The task was to find which of 11 films with (001) faces has an electron affinity of 4.72 eV, within 0.10 eV. The electron affinity was calculated for one candidate at a time with HSE06@PBE in GPAW 26.7.0. The structures were not relaxed in these runs. They had been relaxed earlier with PBEsol.

Values of band gap for all candidates, taken from previous calculations, were as follows.

```
candidate        crystal structure                    film  band gap (eV)
SiGe4(001)                    C2/m         8.5 Å, H-capped          2.025
MgZr2O5(001)                  Cmcm                  15.6 Å          5.332
Na2S(001)                     Pnma                  12.5 Å          2.887
Zr3Hf3S4O8(001)                  –   8 Å, S at the surface          3.361
Ir2SbAsS2(001)                P2_1                  11.8 Å          1.008
GeO2(001)                     Pbcn                   7.2 Å          3.822
Zr3Hf2O10(001)                   –  8 Å, Hf at the surface          5.053
Na2SO4(001)                   Fddd                   6.2 Å          6.470
In2O3(001)                    C2/c                  10.6 Å          2.796
NaF(001)                 rock salt                   6.9 Å          7.676
ZrSiO4(001)                 I4_1/a                   5.2 Å          6.291
```

Previous results for films with (001) faces had shown that a larger band gap was mostly accompanied by a smaller electron affinity, and the next pick was based on this. The search started with Zr3Hf3S4O8(001), which gave 4.22 eV. The value was below the target. In2O3(001) followed, with a smaller band gap of 2.796 eV, and yielded 4.77 eV. The requirement was met, and no further crystals were examined.